# TiSiO4 (F-43m): biaxial strain in the (001) plane needed for a given strain normal to the plane

The biaxial strain in the (001) plane is sought at which the strain normal to the plane of TiSiO4 (F-43m) comes to -2.385 %, to within 0.200 %. Runs use LAK with VASP 6.6.1. The answer is limited to the computed settings, which are -1.5, -0.75, +0.75 and +1.5 %.

At -1.5 %, the starting point, the result is 2.207 %. The value so far is too high. Since a crystal that is stretched in a plane usually gets thinner across it, the next run uses +0.75 %, which gives -1.136 %.

A linear estimate through the last two points gives about +1.59 %, so the next run is at +1.5 %. It yields -2.304 %. With this run the target of -2.385 % is reached within the tolerance, after three runs in all.